# Which of the crystals that contain zinc has the wanted elastic constant C12

The target is an elastic constant C12 of 116 GPa, within 4 GPa. There are 10 crystals that contain zinc to choose from. Candidates are calculated one by one, using PBEsol in CP2K.

The table below shows the volume per atom for each candidate. These values come from earlier calculations.

| candidate | structure | volume per atom (Å³) |
|---|---|---|
| ZnAu | CsCl type | 15.321 |
| ZnCu | CsCl type | 12.423 |
| Ca3ZnO | Pm-3m | 22.103 |
| MnZn | CsCl type | 13.046 |
| HfZn2Ge | P4/mmm | 16.114 |
| LiZnAs | half-Heusler | 17.246 |
| ZnO | zinc blende | 11.913 |
| LiZnN | half-Heusler | 9.636 |
| ZnCd4Te5 | R3m | 33.551 |
| ZnNi2Ge | Heusler | 11.976 |

The choice is guided by earlier results. In crystals that contain zinc, the volume per atom and the elastic constant C12 mostly move in opposite directions. A larger volume per atom points to a lower elastic constant C12.

1. Start with ZnAu. The calculation gives 144 GPa.
2. Too high. The next candidate needs a larger volume per atom. That is LiZnAs, at 17.246 Å³. Its result is 34 GPa.
3. The last two results define a straight line. That line meets the target at a volume per atom near 15.811 Å³. So HfZn2Ge is next, at 16.114 Å³. It yields 83 GPa.

In all, three runs were made. None of them gave the wanted crystal. By the rule that guided the search, its volume per atom should be between 15.321 Å³ and 16.114 Å³. No untried candidate has a volume per atom in that range. The closest value, 144 GPa, was found for ZnAu.